Tuning the mean nearest-neighbour distance of PtRh (R-3m) by shear strain between [1-100] and [11-20]

At which shear strain between [1-100] and [11-20] does the mean nearest-neighbour distance of PtRh (R-3m) come to 2.741 Å, within 0.002 Å? I settle this with PBE calculations in CP2K. My calculations are restricted to the settings 0, +1.2, +2.4 and +3.6 %, so I cannot evaluate any value in between.

The first run, at 0 %, gives 2.764 Å.

The first run, at the extreme end of the available settings, gave a result that was too high, so only the settings on one side of it remain. I continue with +2.4 %, which gives 2.740 Å. That meets the target of 2.741 Å within the tolerance, and the search ends after two runs.